**Volume per atom of TaPbSe2 (P-6m2) as a function of pressure**

The aim is to find the pressure at which TaPbSe2 (P-6m2) has a volume per atom of 23.851 Å³, within 0.070 Å³. The volume per atom is calculated with PBE in CP2K 2026.2. Calculations are available only at 0, 1, 2, 3 and 4 GPa.

The search begins at 0 GPa, with a result of 24.960 Å³. The value so far is too high. Since pressure lowers the volume per atom, the next setting is 2 GPa, which gives 24.195 Å³. A straight line through the last two runs reaches the target at about 2.9 GPa. The nearest available setting is 3 GPa, which gives 23.861 Å³. The result lies within the tolerance, so the search stops here.